At which strain along [11-20] under uniaxial stress does the minimum direct gap of W3MoSe8 (P-6m2) reach 1.141 eV, to within 0.006 eV? Calculations with rev-vdW-DF2 in Quantum ESPRESSO can answer that. Runs are possible at 0, +1, +2 and +3 %, and at no other settings.

A first calculation is made at 0 %. It returns 1.254 eV. With the first run at a limit of the range and its value too high, the remaining candidates all lie on one side. Trying +1 % next gives 1.218 eV. A linear estimate puts the target at about +3.1 %. With +3 % as the closest available setting, the calculation returns 1.144 eV. That is within the tolerance, so the search ends after three runs.